### Screening films with (100) faces for a target ionisation energy

This memo tracks a search over 9 films with (100) faces. Target ionisation energy: 2.9 eV, within 0.1 eV. Runs use PBEsol in VASP 6.6.1, one crystal at a time. From earlier calculations, the band gap of every candidate is known. It is listed below.

| candidate | crystal structure | film | band gap (eV) |
|---|---|---|---|
| TiSnO4(100) | I-4m2 | 3.8 Å | 2.89 |
| Ga3AsP2(100) | I-4m2 | 3.9 Å | 1.69 |
| ZrO2(100) | Pca2_1 | 10.5 Å | 3.53 |
| SiGe2Sn(100) | Pmn2_1 | 8.2 Å, H-capped | 1.06 |
| Ca4P2O(100) | I4/mmm | 8.9 Å | 0.87 |
| GaB2N3(100) | Imm2 | 8.2 Å | 2.15 |
| CdSO4(100) | Pmn2_1 | 16.3 Å | 2.95 |
| Al4InSb4P(100) | I-4 | 19.2 Å | 0.69 |
| Mg2ZnSe2S(100) | Cmc2_1 | 6.2 Å | 2.59 |

Guide for the choice: among films with (100) faces, a larger band gap has mostly come with a higher ionisation energy in earlier results. First candidate: Ga3AsP2(100). Its ionisation energy is 5.3 eV. Too high. Next is a crystal with a smaller band gap: Ca4P2O(100), at 0.87 eV. It gives 2.9 eV. This is the crystal in question, and the search is done.